Which biaxial strain in the (001) plane brings the volume per atom of Cs2PdI6 (I4/mmm) to its target value

Using PBEsol in VASP 6.6.1, we searched for the biaxial strain in the (001) plane that brings the volume per atom of Cs2PdI6 (I4/mmm) to 38.85 Å³, with a tolerance of 0.07 Å³. Only the settings -1, -0.5, 0, +0.5 and +1 % were available for runs, and no values between them have been computed.

We began at 0 % and obtained 39.17 Å³.

Since stretching a crystal usually gives it more volume, and the value found so far was too high, the search shifted to −0.5 %, where the result was 38.82 Å³.

That is close enough to the target of 38.85 Å³, and no further runs were needed.